Runs with PBEsol in VASP were carried out on TiCrC2 (R-3m) to find the biaxial strain in the (0001) plane that gives a Fermi velocity of 2.810 ×10⁵ m/s, within 0.010 ×10⁵ m/s. The runs are limited to 0, +0.5, +1 and +1.5 %, and no other settings can be calculated.

A first run was made at 0 %, giving 2.877 ×10⁵ m/s.

Since the first run, at an extreme setting, gave a value that was too high, the settings on one side only are left. The next run is made with +1 %, giving 2.741 ×10⁵ m/s.

A straight line through the last two runs reaches the target at about +0.49 %. The nearest available setting, +0.5 %, was run next and gave 2.810 ×10⁵ m/s.

As the target is reached within the tolerance, the search is stopped. Three runs were made in all.